Finding the strain along [110] under uniaxial stress that gives Ge (diamond) a chosen maximum zone-centre phonon frequency without LO shift

My aim was to find the strain along [110] under uniaxial stress for which the maximum zone-centre phonon frequency without LO shift of Ge (diamond) comes to 349 cm⁻¹ with an accuracy of 1 cm⁻¹. I did this with Tersoff in LAMMPS. Only -3.6, -2.4, -1.2 and 0 % could be used as settings in my runs.

At 0 %, where I began, the value came out as 330 cm⁻¹.

Since I had started at one end of the range and the result was too low, I could only move in one direction. I chose -2.4 % next, and it gave 344 cm⁻¹.

Using the last two runs for a linear estimate, I expected the target at roughly -3.3 %. At -3.6 %, the closest setting I had, the result was 349 cm⁻¹.

Because this result is within the tolerance of the target, I did not need any further runs.